We sought the thickness of a film with (10-10) faces at which the band gap of Ca2HN (P-3m1) reached 0.724 eV to within 0.030 eV, using PBEsol calculations in GPAW. The search was limited to the settings for which runs were possible, namely 6, 9, 12 and 15 Å.

Starting at 6 Å, we obtained 1.960 eV.
Because the first run, at an extreme setting, already gave a value that was too high, the search could only move in one direction. 9 Å came next and gave 1.300 eV.
The change was in the right direction but too small, so we went on to 12 Å, which gave 0.706 eV.
That result lay close enough to the target of 0.724 eV, so no further runs were made.